The biaxial strain in the (11-20) plane is sought at which CsClO3 (R3m) has a density of 3.571 g/cm³, with a tolerance of 0.007 g/cm³. Calculations with PBE+D3(BJ) in CP2K 2026.2 decide the question. Runs can be performed at -1.5, -0.75, 0, +0.75 and +1.5 %, and at no other setting.

The search begins at 0 %, where the value obtained is 3.490 g/cm³. It is known that stretching a crystal usually lowers its density. With the present value too low, the next run uses -1.5 % and gives 3.566 g/cm³. The deviation from 3.571 g/cm³ is within the tolerance. The search is complete after two runs.